### Cu2O (Pn-3m): finding the biaxial strain in the (001) plane that gives the wanted band gap

At which biaxial strain in the (001) plane does the band gap of Cu2O (Pn-3m) reach 0.72 eV, within 0.01 eV? I answered this with mBJ calculations in VASP. The crystal structures were relaxed with PBEsol before these calculations. Runs are possible at 0, +0.8, +1.6 and +2.4 % and at no other settings.

I started at 0 %, which gives 0.82 eV.

The next run uses +1.6 % and gives 0.75 eV. I chose it because the first run, made at the extreme setting, gave a result that was too high, so only settings on one side were left.

By a straight line through the two latest results the target lies at about +2.29 %. At +2.4 %, the closest available, I get 0.72 eV.

The target of 0.72 eV is met within the tolerance, and the search stops.